# Search over biaxial strain in the (0001) plane for a prescribed band gap of InAgO2 (R-3m)

Using VASP with r2SCAN, we determined which biaxial strain in the (0001) plane brings the band gap of InAgO2 (R-3m) to 0.709 eV, allowing a deviation of 0.004 eV. Structural relaxation had been carried out with PBEsol before the present calculations. Runs are available at 0, +1.5, +3 and +4.5 % and at no other settings.

The first run, at 0 %, gives 0.755 eV. Since the first run was made at an extreme setting and the value obtained was too high, the remaining settings all lie on one side. Of these, +3 % is the next, and it gives 0.709 eV. This lies within the tolerance, and the search ends here.